Target mean nearest-neighbour distance for AlGa5N6 (Cm): search over biaxial strain in the (001) plane

The aim is to find the biaxial strain in the (001) plane at which the mean nearest-neighbour distance of AlGa5N6 (Cm) reaches 1.9215 Å, within 0.0010 Å. This is determined by calculations with PBEsol in VASP. Runs can be performed at -1.6, -0.8, 0, +0.8 and +1.6 %, and at no other setting.

Run 1 is made at −1.6 % and gives 1.9139 Å.

It is known that stretching a crystal usually moves its atoms apart. As the value was too low, the search moved to −0.8 %, and the result was 1.9208 Å.

The result agrees with the target of 1.9215 Å within the tolerance, so no further runs were made.